Our goal was an in-plane stress of -2.5 GPa, within 0.2 GPa, for Ti3NiCu2S8 (R-3m). The question was which biaxial strain in the (0001) plane gave this, and we found out by calculation with PBE in VASP 6.6.1. We could only run calculations at -1.6, -0.8, +0.8 and +1.6 %, so we limited the search to these settings.

The first run, at +0.8 %, gave 1.2 GPa.

We were too high at this stage. Since more stretching needs more tensile stress, we moved to -1.6 %, on the side that should correct this. That run gave -2.4 GPa. That result fell within the tolerance of the target, and we ended the search after two runs.